**Finding the strain along [110] under uniaxial stress that gives GeO2 (rutile) a chosen band gap**

For GeO2 (rutile), the question is which strain along [110] under uniaxial stress brings the band gap to 2.59 eV, within 0.01 eV. Runs with TASK in GPAW settle it. The structures used here are not relaxed with the present method but had been relaxed earlier with PBE. Only a discrete set of settings can be examined here, namely -0.75, 0, +0.75 and +1.5 %.

The first run, at 0 %, gives 2.56 eV. That lies below the target, but from one point we cannot yet tell the direction. A second run at -0.75 % gives 2.59 eV. The result meets the target of 2.59 eV within the tolerance, which ends the search after two runs.